# Matching a target basal-plane phonon-limited resistivity at 300 K within crystals that contain titanium

The study searches 12 crystals that contain titanium for one with a basal-plane phonon-limited resistivity at 300 K of 8.45 μΩ cm, within 0.80 μΩ cm. We compute the basal-plane phonon-limited resistivity at 300 K for one candidate after another, using PBEsol in the unnamed plane-wave code.

The table below lists the Fermi velocity of every candidate from earlier calculations.

| candidate | structure | mean Fermi velocity (×10⁵ m/s) |
|---|---|---|
| Ti2GaMo | P4/mmm | 3.662 |
| TiAl | P4/mmm | 3.697 |
| TiNbAl2 | I4/mmm | 3.952 |
| TiTaRe2 | P4mm | 5.546 |
| Ti2NiW | P4/mmm | 3.320 |
| Ti2RuMo | P4/mmm | 4.882 |
| TiS | P4/nmm | 3.492 |
| TiCu2Ag | I-4m2 | 2.757 |
| ScTiN2 | R-3m | 5.971 |
| TiTaW2 | P4/mmm | 4.914 |
| TiNb2 | CdI2 type | 2.787 |
| HfTiC2 | R-3m | 5.700 |

Among crystals that contain titanium, a higher Fermi velocity mostly goes with a lower basal-plane phonon-limited resistivity at 300 K, according to earlier results. The search uses this to pick the next candidate.

For TiCu2Ag, the first candidate, we obtain a basal-plane phonon-limited resistivity at 300 K of 27.38 μΩ cm.

Since the value lies above the target, we choose a higher Fermi velocity and calculate TiNbAl2 (3.952 ×10⁵ m/s), which gives 25.17 μΩ cm.

The result exceeds the target. We therefore pick TiTaRe2, whose Fermi velocity is higher at 5.546 ×10⁵ m/s, and obtain 8.21 μΩ cm.

The search therefore ends with this crystal after three runs.